Setting the in-plane stress of Sr2HfTiO6 (Pmm2) by adjusting the biaxial strain in the (001) plane

I search for the biaxial strain in the (001) plane at which the in-plane stress of Sr2HfTiO6 (Pmm2) comes to 5.6 GPa, accepting a deviation of 0.7 GPa. Each run is a SevenNet-0 calculation in SevenNet. I can only carry out calculations at -2.4, -1.2, +1.2 and +2.4 % and at no other setting.

The first run, at +2.4 %, gives 7.2 GPa. The result is too high. I know that more stretching needs more tensile stress, so the next setting is -1.2 %. It gives -3.7 GPa. The target lies between the results at -1.2 % and +2.4 %, so I try +1.2 %, which lies between them. It gives 3.7 GPa. The results for +1.2 % and +2.4 % lie on either side of the target of 5.6 GPa, and there is no setting between them. Neither is within the tolerance. The closer one is +2.4 %, with 7.2 GPa. By linear interpolation the target corresponds to about +1.9 %.